Here the search runs over 8 films with (010) faces, seeking an electron affinity of 1.6 eV within 0.1 eV. We compute one candidate at a time, with MS2 in GPAW. Before these calculations, the structures were relaxed using PBEsol, which is not the method used for the values here.

The following table collects the band gap of the candidates, as found in earlier calculations.

```
candidate        crystal structure    film  band gap (eV)
Ge3SnTe4(010)                   Cm   6.3 Å          0.328
ZnGeN2(010)                 Pna2_1   9.6 Å          1.767
GaIn3As2P2(010)                 Cm   6.2 Å          0.543
RbBSe3(010)                 P2_1/c   6.1 Å          2.376
Ga3InP4(010)                    Cm   9.8 Å          1.187
AlGaAsP(010)                Pmc2_1  13.6 Å          1.316
GaAlAs2(010)                    Cm  10.1 Å          0.956
CsRbSiI5Br(010)               Imm2  15.9 Å          0.767
```

The choice is guided by what earlier results show for films with (010) faces, namely that a larger band gap mostly comes with a smaller electron affinity. The first candidate is AlGaAsP(010), with an electron affinity of 4.1 eV. The value exceeds the target, so we turn to a crystal with a larger band gap. For RbBSe3(010), at 2.376 eV, the result is 1.6 eV. Since the result lies within the tolerance, this is the crystal sought and no further candidates need checking.